## Tuning the volume per atom of Lu2Si2O7 (C2/m) by biaxial strain in the (100) plane

We search for the biaxial strain in the (100) plane at which the volume per atom of Lu2Si2O7 (C2/m) reaches 12.54 Å³ within 0.04 Å³, computing each run with r2SCAN in the unnamed code. Runs are possible only at -3, -1.5, 0, +1.5 and +3 %, and the search therefore stays within this set.

We start at −1.5 % and obtain 12.32 Å³. So far the value is too low. We know that stretching a crystal usually gives it more volume. The next run therefore uses +1.5 % and returns 12.76 Å³.

From a linear estimate through the last two points, the target lies at about 0.0 %. At the nearest setting, 0 %, we find 12.54 Å³. The result meets the target of 12.54 Å³ within the tolerance, so the search stops here.